# Which of the crystals that contain tantalum reaches the wanted band gap

This search goes through 10 crystals that contain tantalum to find a band gap of 1.68 eV, within 0.10 eV. One candidate is calculated at a time, using TPSS in VASP. The crystal structures were relaxed beforehand with LDA.

The table below gives the mean atomic mass of each candidate, known in advance.

| candidate | structure | mean atomic mass (u) |
|---|---|---|
| TaGaO4 | C2 | 52 |
| Ta3WC4 | C2/m | 97 |
| TaGaO4 | P3_121 | 52 |
| Ta3VO10 | Pm | 54 |
| TaNbN2 | P-6m2 | 75 |
| Ta3NbO10 | Pm | 57 |
| Ba2ScTaO6 | Fm-3m | 60 |
| Ba2TaSbO6 | Fm-3m | 67 |
| Ta3WC4 | C2/c | 97 |
| TaW3 | Fm-3m | 183 |

Earlier results for crystals that contain tantalum show that those with a higher mean atomic mass mostly have a smaller band gap. This guides the choice of the next candidate.

TaW3 is calculated first. The result is 0.00 eV. The value lies below the target, so the next candidate needs a lower mean atomic mass. Ta3WC4 (C2/m), with 97 u, gives 0.00 eV. Since the value is too low, Ba2ScTaO6 is chosen next for its lower mean atomic mass, 60 u. It gives 3.29 eV. The last two results, on a straight line, point to a mean atomic mass of about 78 u. Among those left, TaNbN2 is closest with 75 u. Its result is 0.00 eV. Joining the last two results by a straight line suggests a mean atomic mass of about 67 u. Ba2TaSbO6, at 67 u, is the nearest remaining candidate and gives 1.62 eV. This is the crystal the search was aiming for.